## Determination of the pressure at which ScInO3 (C2/m) attains a specified minimum direct gap

At what pressure does the minimum direct gap of ScInO3 (C2/m) reach 2.914 eV, within 0.003 eV? Calculations with PBEsol in SIESTA 5.4.2 are used to answer this. The settings open to calculation are restricted to 0, 2.5, 5 and 10 GPa.

The initial run is made at 0 GPa and gives 2.771 eV. The search began at the end of the range. That first value was too low. So the remaining settings all lie on one side. Next comes 2.5 GPa, which gives 2.847 eV. Drawing a straight line through the two latest results gives roughly 4.7 GPa. The run is made at 5 GPa, the nearest available, and returns 2.913 eV. That result lies within the tolerance, and the search is complete.